**Tuning the mean nearest-neighbour distance of MoN (NiAs type) by biaxial strain in the (0001) plane**

Target: a mean nearest-neighbour distance of 2.202 Å ± 0.001 Å for MoN (NiAs type). Parameter varied: biaxial strain in the (0001) plane. Method: SevenNet-0, SevenNet 0.13.0. The protocol allows calculations at 0, +0.75, +1.5 and +2.25 % and at no intermediate or further settings.

Starting at 0 %, the calculation yields 2.187 Å.

The current result is too low. It is known that stretching a crystal usually moves its atoms apart, so the search moves to +1.5 %, where the value is 2.197 Å.

The last two runs, joined by a straight line, place the target at about +2.25 %. At +2.25 %, the nearest setting available, the result is 2.202 Å.

With this result inside the tolerance, the search is concluded.